The task is to find which of 11 crystals that contain caesium comes to a formation energy of -1.8281 eV/atom, allowing 0.0700 eV/atom. The candidates are calculated with r2SCAN+D3(BJ)-ATM in the unnamed code, one at a time. For every candidate, the mean atomic mass is already available, as shown below.

```json
[
  {"candidate": "Cs4GeSnCl12 (R-3m)", "mean atomic mass (u)": 63.80},
  {"candidate": "CsCd4P3 (R-3m)", "mean atomic mass (u)": 84.43},
  {"candidate": "CsNaPdI2Br4 (I-4m2)", "mean atomic mass (u)": 92.86},
  {"candidate": "Cs4GeSnICl11 (Cm)", "mean atomic mass (u)": 68.88},
  {"candidate": "Cs4GeSnI11Cl (Cm)", "mean atomic mass (u)": 119.69},
  {"candidate": "Cs2SiF6 (Fm-3m)", "mean atomic mass (u)": 45.32},
  {"candidate": "Cs4GeSnI12 (R-3m)", "mean atomic mass (u)": 124.77},
  {"candidate": "CsKNb2O6 (R3m)", "mean atomic mass (u)": 45.38},
  {"candidate": "Cs2SnF6 (Fm-3m)", "mean atomic mass (u)": 55.39},
  {"candidate": "Cs2PtBr6 (Fm-3m)", "mean atomic mass (u)": 104.48},
  {"candidate": "Cs4GeSnI7Cl5 (P1)", "mean atomic mass (u)": 99.36}
]
```

Among crystals that contain caesium, a higher mean atomic mass has mostly been found together with a higher formation energy in earlier results, so this helped decide which candidate to try next. The first calculation is for Cs4GeSnI7Cl5 and gives -1.4473 eV/atom. This is too high, so the next candidate has a lower mean atomic mass: CsCd4P3, with 84.43 u. It gives -0.2902 eV/atom. The result for CsCd4P3 moved away from the target, against the rule of thumb, so the mean atomic mass is not all that counts. The search goes on from here. Since the result is above the target, a crystal with a lower mean atomic mass is chosen next. This is Cs2SiF6, whose mean atomic mass is 45.32 u, and it gives -3.4528 eV/atom. A linear estimate points to a mean atomic mass of about 65.41 u. Among the remaining crystals, Cs4GeSnCl12 is closest (63.80 u). For it, -1.7921 eV/atom is found. This matches the target of -1.8281 eV/atom within the tolerance, so the search among the crystals ends here.